Task: find the biaxial strain in the (0001) plane that gives WTe2 (P6_3/mmc) a minimum direct gap of 0.93 eV, within 0.02 eV. The answer comes from rev-vdW-DF2 calculations done in VASP. A run can be set up at -1.5, -0.75, 0, +0.75 and +1.5 %, but not at any other setting.

The first run, at 0 %, gives 1.00 eV. Too high so far. To learn the direction, a second run is made at +0.75 %, giving 0.93 eV. That meets the target within the tolerance, so the search finishes with two runs.